Among 16 crystals that contain lanthanum, the task is to find one with a mean nearest-neighbour distance of 3.4546 Å, within 0.0400 Å. Candidates were run with r2SCAN+SOC in the unnamed code, one by one.

The mean atomic mass of every candidate is already known and is listed below.

| candidate | mean atomic mass (u) |
|---|---|
| LaAuGe (P6_3mc) | 136 |
| LaAl2 (cubic Laves) | 64 |
| La3ScO (Pm-3m) | 96 |
| LaGa3Pt (I4mm) | 109 |
| LaIn (CsCl type) | 127 |
| La2CuPd (P4/mmm) | 112 |
| LaZn (CsCl type) | 102 |
| La4BiSb3 (Pm-3m) | 141 |
| LaCu2 (P6/mmm) | 89 |
| LaIrSi3 (I4mm) | 83 |
| LaGa2 (P6/mmm) | 93 |
| LaInAu (P-62m) | 150 |
| LaF3 (Fm-3m) | 49 |
| LaHfN2 (R-3m) | 86 |
| LaPd3 (Cu3Au type) | 115 |
| LaTaO4 (Pbca) | 64 |

The choice is guided by earlier results for crystals that contain lanthanum. In these, crystals with a higher mean atomic mass mostly also have a larger mean nearest-neighbour distance.

First in line is LaF3. Its mean nearest-neighbour distance is 2.5191 Å. That is too low, so a crystal with a higher mean atomic mass comes next: LaIn, with a mean atomic mass of 127 u. It gives 3.4271 Å. So this is the crystal we were after, and no further candidates need checking.